Selecting crystals of space group P3m1 that contain tellurium by their density

Calculations with PBE in VASP 6.6.1 were used to find which of 13 crystals of space group P3m1 that contain tellurium has a density of 4.821 g/cm³, within 0.070 g/cm³. We calculated one candidate at a time.

The table below gives the known mean atomic mass for each candidate.

| candidate | mean atomic mass (u) |
|---|---|
| MgZn2TeSe2 | 73.43 |
| Ba2Mo2Te | 118.83 |
| Be2CdTe3 | 85.54 |
| Cd2HgTe3 | 134.70 |
| MgZn2Te3 | 89.64 |
| BeCd4Te | 97.71 |
| Zn2CdTe3 | 104.33 |
| MgCd3Te4 | 108.99 |
| HfTeSe5 | 100.14 |
| Mg3CdTe4 | 86.97 |
| Be3Te2O | 49.71 |
| Be5Te2 | 42.89 |
| ScGaTeSe2 | 80.04 |

For crystals of space group P3m1 that contain tellurium, earlier results indicate that the density is mostly higher where the mean atomic mass is higher. The choice of candidates follows this trend.

The first candidate was Ba2Mo2Te, with a density of 5.793 g/cm³.

Since the value was above the target, we chose a crystal with a lower mean atomic mass. The choice was Mg3CdTe4, at 86.97 u, which gave 4.131 g/cm³.

A straight line through the last two results puts the target at a mean atomic mass of about 100.20 u. Of the remaining candidates, HfTeSe5 comes nearest, at 100.14 u, and it gave 5.835 g/cm³.

A linear estimate based on the last two results points to a mean atomic mass of about 92.30 u. The next candidate was therefore MgZn2Te3, at 89.64 u, which gave 4.783 g/cm³.

It is therefore the crystal that was looked for. The search required four runs.